Screening crystals of space group Amm2 by volume per atom

Which of 10 crystals of space group Amm2 reaches a volume per atom of 15.10 Å³, within 0.30 Å³, is settled by calculation. With PET-OMAD-S in UPET 0.3.1, the candidates are treated one at a time.

Before any calculation, we have the mean atomic mass of each candidate, as listed below.

```
candidate	mean atomic mass (u)
Al3B3AsN5	22
Al3B3SbN5	25
Al3B3PN5	18
Zn2CdHg5Se4S4	106
NbWSi4	65
SrHfO3	63
GaB3P2N2	24
Nb3Cu2TeS6	60
TiNb5AlRu7	89
In3BP3N	58
```

Among crystals of space group Amm2, a higher mean atomic mass has mostly gone together with a larger volume per atom in earlier results, and the search makes use of this.

Starting with NbWSi4, we find a volume per atom of 14.04 Å³. To bring the value up, we move to a higher mean atomic mass and take TiNb5AlRu7, at 89 u. The calculation gives 14.99 Å³. Since the result is within the tolerance, the search has found its crystal.